We want to find the biaxial strain in its plane at which ZrSnSe2S2 (single layer) has a mean nearest-neighbour distance of 2.590 Å, give or take 0.002 Å. The runs use PET-MAD-S 1.6 in UPET. You can choose from -3, -1.5, 0, +1.5 and +3 %. Other settings cannot be run.

The first run, at 0 %, gives 2.614 Å.

Running -3 % next gives 2.591 Å. This setting was chosen because the value was too high and stretching a crystal usually moves its atoms apart.

This meets the target within the tolerance. The search took two runs in total.